**Matching a chosen minimum direct gap within a set of crystals that contain lanthanum**

The question here is which of 9 crystals that contain lanthanum has a minimum direct gap of 2.26 eV, within 0.10 eV. We calculate the minimum direct gap one candidate at a time, with LDA in Quantum ESPRESSO. For reference, the candidates and their formation energies from earlier calculations are:

```
candidate,formation energy (eV/atom)
LiLaTi2O6 (Pmm2),-3.434
LaPtSb (half-Heusler),-1.144
Sr2LiLaTi4O12 (I4/mmm),-3.471
La2ScGaO6 (P4/mmm),-3.374
KLaHf2O6 (Pmm2),-3.662
La2MgHfO6 (R-3),-3.713
La2AlGaO6 (C2/m),-3.392
La2Ag2Ge3O10 (I4/mmm),-2.167
LaNbO4 (P-4m2),-3.203
```

The search draws on a trend seen in earlier results for crystals that contain lanthanum: a higher formation energy mostly comes with a smaller minimum direct gap.

We start with Sr2LiLaTi4O12, which gives 1.91 eV.

The result is below the target. Next is La2MgHfO6, whose formation energy is lower at -3.713 eV/atom, and it comes out at 4.59 eV.

The result is above the target. Next is KLaHf2O6, whose formation energy is higher at -3.662 eV/atom, and it comes out at 3.72 eV.

Summary of the search: the results so far, together with the rule that steered it, place the wanted formation energy between -3.662 eV/atom and -3.471 eV/atom. None of the candidates left untried falls within those bounds, so the search ends with no match. The closest value came from Sr2LiLaTi4O12, at 1.91 eV.